Tuning the density of ScAlIn2N4 (Cm) by strain along [100] under uniaxial stress

At which strain along [100] under uniaxial stress does the density of ScAlIn2N4 (Cm) reach 5.240 g/cm³, within 0.004 g/cm³? Calculations with PBE in Quantum ESPRESSO 7.5 answer this. Calculations can be done for -2, -1, 0, +1 and +2 % and for no other setting.

At 0 %, the first run yields 5.218 g/cm³.

The current value is too low. The next setting follows from physics, because stretching a crystal usually lowers its density. We choose −1 %. It yields 5.239 g/cm³.

This result meets the target. The search stops after two runs.